At which pressure does the density of ZnHgSe2 (P3m1) reach 6.92 g/cm³, within 0.02 g/cm³? Answered by r2SCAN calculations in VASP 6.6.1. Runs are possible only at 0, 1.5, 3 and 4.5 GPa.

Run 1, at 3 GPa, gives 7.09 g/cm³.

The result so far is too high, and pressure raises the density. 1.5 GPa is therefore next and gives 6.93 g/cm³.

The target of 6.92 g/cm³ is met within tolerance, so the search stops here.